**Locating the thickness of a film with (11-20) faces at which Al3GaP2N2 (P3m1) attains a given ionisation energy**

The task is to find the thickness of a film with (11-20) faces that brings the ionisation energy of Al3GaP2N2 (P3m1) to 6.18 eV within 0.05 eV. To this end, calculations were performed with HISS in the unnamed code. The geometries were not relaxed in the present calculations. They had been relaxed earlier with r2SCAN. Only the settings 3.5, 5.2, 7 and 8.7 Å are open to calculation in the present work.

The initial run was made at 7 Å and produced 6.06 eV.

To determine the direction of change, given that the value is too low, a second run was made at 5.2 Å. It produced 6.18 eV. This value agrees with the target of 6.18 eV within the tolerance, and the search ends here.